To see at which pressure Cr2GaCo (Heusler) attains a lattice parameter a of 5.8134 Å, within 0.0030 Å, we run a sequence of calculations with SevenNet-l3i5 in SevenNet. The calculations are limited to a fixed set of settings, namely 0, 1.5, 3, 4.5 and 6 GPa, and no values in between are available.

At 0 GPa, the starting point, the result is 5.8298 Å. The value so far is too high. Since pressure usually shortens the lattice parameters, the next setting should lie on the side this indicates, and so we take 3 GPa, which gives 5.7971 Å.

If we draw a straight line through the last two points, it meets the target near 1.5 GPa. We take 1.5 GPa, the closest setting we have, and obtain 5.8128 Å. This is within the tolerance, and the search is complete after three runs.